Among 15 crystals of space group P4/nmm that contain fluorine, I searched for one with a linear thermal expansion coefficient at 300 K of 26 ×10⁻⁶/K, within 1 ×10⁻⁶/K. The calculations used PET-OMAD-S in UPET 0.3.1, one candidate per run. Each candidate's Debye temperature is known from earlier calculations, as follows:

| candidate | elastic Debye temperature (K) |
|---|---|
| BaBrF | 206.5 |
| SrClF | 312.2 |
| PbClF | 202.3 |
| SrBrF | 258.4 |
| SrAgTeF | 214.7 |
| SrZnAsF | 297.4 |
| CaAgTeF | 238.0 |
| BaZnAsF | 264.6 |
| BaClF | 237.1 |
| PbBrF | 174.3 |
| CaClF | 400.2 |
| BaCuSF | 293.4 |
| BaAgSF | 261.1 |
| CaZnAsF | 336.6 |
| BaAgTeF | 176.2 |

I went by a trend seen in earlier results for crystals of space group P4/nmm that contain fluorine. Those with a higher Debye temperature mostly have a smaller linear thermal expansion coefficient at 300 K.

CaZnAsF came first. Its linear thermal expansion coefficient at 300 K is 16 ×10⁻⁶/K. That is too low. So the next candidate has a lower Debye temperature: SrAgTeF, at 214.7 K. It gives 20 ×10⁻⁶/K. The result is below the target. I moved to a crystal with a lower Debye temperature, PbBrF with 174.3 K. It comes out at 35 ×10⁻⁶/K. The last two results, on a straight line, reach the target at a Debye temperature near 198.5 K. Among the candidates left, PbClF is nearest with 202.3 K. It comes out at 32 ×10⁻⁶/K. The value is too high. Next came BaBrF, with a higher Debye temperature of 206.5 K. That gives 25 ×10⁻⁶/K. That matches the target of 26 ×10⁻⁶/K. The search ends with this crystal, after five runs.